Locating a crystal with a given effective electron mass among crystals of space group P3m1

The task is to find, among 12 crystals of space group P3m1, one with an effective electron mass of 0.32 mₑ within 0.01 mₑ. Candidates are calculated one after another using r2SCAN+D3(BJ) in VASP. Each crystal structure was first relaxed with PBEsol, and the calculations were then performed on the relaxed structures. Earlier calculations give the minimum direct gap of each candidate, as listed in the table below.

```
candidate   minimum direct gap (eV)
Al3AsP2                         2.9
ZnCd5Se4S2                      1.2
CdPbTe2                         1.7
MgCd5Se4S2                      1.4
Al2CS                           2.7
Si5PbC6                         1.3
Cd5HgSe4S2                      0.6
AlInSbP                         0.4
Cd5SnSe4S2                      1.1
Sn5PbC6                         0.6
MgZnCd2S4                       2.2
Ge5PbC6                         1.3
```

To guide the choice, we rely on earlier results for crystals of space group P3m1: where the minimum direct gap is larger, the effective electron mass is mostly larger as well. First, MgZnCd2S4 is calculated, giving an effective electron mass of 0.20 mₑ. Since the value is too low, we try Al3AsP2, whose minimum direct gap is larger at 2.9 eV. The result is 0.32 mₑ. That matches the target of 0.32 mₑ within the tolerance, and the search is complete after two runs.